The task is to find the strain along [100] under uniaxial stress that gives SiO2 (C222_1) a uniaxial stress of 0.663 GPa, to within 0.100 GPa. The runs use MS-B86bl in VASP 6.6.1. Calculations are available only at the following settings: -2, -1, +1 and +2 %.

A first calculation at -2 % yields -1.102 GPa.

So far the result is too low. It is known that more stretching needs more tensile stress. The search therefore continues with +1 % and obtains 0.633 GPa. This lies within the tolerance of the target, so the search ends after two runs.